This search looks for the pressure that brings the lattice parameter c of Zr3GaMo3Sn (R3) to 8.888 Å within 0.009 Å, using VASP 6.6.1 with PBEsol. The set of settings that can be run is fixed to 0, 3, 6, 9 and 12 GPa.

The first run, at 0 GPa, gives 8.991 Å. The current result is too high. It is known that pressure usually shortens the lattice parameters, so the search continues with 6 GPa. This gives 8.890 Å. Since the value is within the tolerance, the workflow stops at this point.